We want to find, among 12 films with (001) faces, one with an electron affinity of 3.85 eV, give or take 0.10 eV. I calculate the electron affinity with LDA in SIESTA 5.4.2 for one candidate after the other. Earlier calculations give the band gap for every candidate, as follows:

```
candidate        crystal structure                     film  band gap (eV)
HfSO(001)                    P2_13                    5.6 Å          2.499
Si(001)                    diamond          8.2 Å, H-capped          1.332
Mg2Zn3F10(001)                   –   8 Å, Mg at the surface          4.444
MgGeO3(001)                   Pnma                    7.4 Å          1.669
Sr2Ca3Cl10(001)                  –  10 Å, Sr at the surface          4.983
ZnF2(001)                   rutile                    6.3 Å          4.223
SrF2(001)                     Pnma                    3.7 Å          7.499
CaSO4(001)                    Cmcm                   10.5 Å          5.799
Na3Ag2Cl5(001)                   –  14 Å, Ag at the surface          1.755
Ba2Ca3Cl10(001)                  –  10 Å, Ba at the surface          4.627
Sc2AlN3(001)                  Cmcm                    6.5 Å          0.603
Hf3V2O10(001)                    –    8 Å, V at the surface          0.355
```

The choice was guided by earlier results for films with (001) faces, where those with a larger band gap mostly had a smaller electron affinity. First came SrF2(001). Its electron affinity came out at 0.94 eV. Too low, so the search moved to a smaller band gap. The next candidate, ZnF2(001) with 4.223 eV, gave 3.89 eV. Since that is close enough to 3.85 eV, this crystal is the one the search was meant to find, and the search ends after two runs.